The aim is to find, among 14 films that contain zinc, one with a surface energy of 0.51 J/m², to within 0.05 J/m². Candidates are calculated one after another with SevenNet-0, using SevenNet.

The mean nearest-neighbour distance of each candidate is known from earlier calculations:

```
candidate          crystal structure    film  mean nearest-neighbour distance (Å)
MgZn3O4(010)                      Cm   8.1 Å                                1.944
ZnCuTe2(11-20)                  P3m1   4.1 Å                                2.536
ZnSb(010)                       Pbca  11.7 Å                                2.613
ZnSb2O6(001)                P4_2/mnm  14.0 Å                                1.984
Zn2CrTe3(010)                   Imm2  13.2 Å                                2.656
Zn2Cd2SeS3(11-20)                R3m   4.0 Å                                2.370
ZnAl3FeNi3(110)                 P4mm  10.3 Å                                2.438
ZnInNiSb(11-20)                 P3m1   4.2 Å                                2.514
Zn2Al5(100)                     C2/m  14.1 Å                                2.728
Zn5Te4Se(11-20)                  R3m   8.5 Å                                2.568
MgZnSeS(11-20)                  P3m1   4.0 Å                                2.368
Mg5ZnO6(010)                    Cmmm  12.7 Å                                2.117
ZnO(10-10)                  wurtzite   8.4 Å                                1.930
Mg2ZnO3(010)                    Immm   6.4 Å                                2.122
```

The choice is guided by a trend seen earlier for films that contain zinc. Those with a larger mean nearest-neighbour distance mostly show a lower surface energy.

The search begins with Zn2Cd2SeS3(11-20), whose surface energy is 0.26 J/m². Since the value lies below the target, we take Mg5ZnO6(010), whose mean nearest-neighbour distance is smaller at 2.117 Å. Its result is 0.84 J/m². Above the target. Next is MgZnSeS(11-20), with a mean nearest-neighbour distance of 2.368 Å, which is larger. The calculation gives 0.34 J/m². Too low, so a smaller mean nearest-neighbour distance is wanted next. Mg2ZnO3(010), with 2.122 Å, gives 0.82 J/m². The runs are finished, with no crystal reaching the target. The search rule and the results collected so far suggest a mean nearest-neighbour distance between 2.122 Å and 2.368 Å. Among the candidates not yet tried, none falls between these two values. The best result came from MgZnSeS(11-20), at 0.34 J/m².